We want the mean nearest-neighbour distance of NaPTeSe (P3m1) to come to 2.5180 Å, within 0.0040 Å, by changing the pressure. Calculations with PBE+D3 in SIESTA show when it does. Keep in mind that runs can be done at 0, 1.5, 3 and 4.5 GPa and nowhere in between.

At 0 GPa, the first result is 2.5941 Å. The current value is too high. Since pressure usually brings the atoms closer together, we choose 3 GPa, and the result is 2.5387 Å. A linear estimate from the last two runs points to about 4.1 GPa, so we run at 4.5 GPa, the closest setting, and get 2.5186 Å. That is close enough to 2.5180 Å, so we stop.